**Finding the thickness of a film with (010) faces that gives AlGaPN (Cm) a wanted minimum direct gap**

At which thickness of a film with (010) faces does the minimum direct gap of AlGaPN (Cm) reach 1.25 eV, within 0.10 eV? This is answered with PBEsol calculations in Quantum ESPRESSO 7.5. The available settings are 3.5, 5.2, 7 and 8.7 Å. Runs at other values are not possible.

Starting at 7 Å, the value comes out as 0.97 eV. Too low. One run alone does not tell which way to move, so a second run follows at 8.7 Å, giving 0.81 eV.

Wrong direction. A run at 5.2 Å, on the opposite side, gives 1.23 eV. This is within the tolerance, so the search stops here.